Finding the biaxial strain in the (001) plane that sets the minimum direct gap of Zn3Te2Se (Cmc2_1)

This search looks for the biaxial strain in the (001) plane at which Zn3Te2Se (Cmc2_1) has a minimum direct gap of 0.850 eV, within 0.010 eV. Each run uses PBE in GPAW. Runs are available only at 0, +1.5, +3 and +4.5 %.

Run one is at 0 % and gives 0.965 eV. The starting setting was the most extreme one available. Its value exceeded the target. Settings on the far side do not exist, so the search moved the other way. With +1.5 %, the value is 0.934 eV. A straight line through the last two runs reaches the target at about +5.6 %. The nearest available setting is +4.5 %. It gives 0.746 eV. A linear estimate from the last two runs puts the target near +2.8 %. The closest setting is +3 %, which gives 0.854 eV. The target of 0.850 eV is reached within the tolerance. The search ends here after four runs.

The runs are summarized in the table below. They appear in the order in which they were carried out.

```
strain (%)  minimum direct gap (eV)
0                             0.965
1.5                           0.934
4.5                           0.746
3                             0.854
```